### Search over biaxial strain in the (001) plane for a set in-plane stress of LuScTa2O8 (P2)

Question: at which biaxial strain in the (001) plane does the in-plane stress of LuScTa2O8 (P2) reach 2.1 GPa, within 0.4 GPa? Calculations with PBE in VASP are used to find out. We can set up runs at -1.6, -0.8, +0.8 and +1.6 % and at no other setting.

The first setting tried is −0.8 %, which gives −2.3 GPa. So far the value is too low. Known from physics: more stretching needs more tensile stress. Next run uses +1.6 % and gives 4.2 GPa. On a linear estimate the target lies at about +0.82 %. The closest setting that can be run is +0.8 %: 2.2 GPa. This meets the target of 2.1 GPa. Search ends.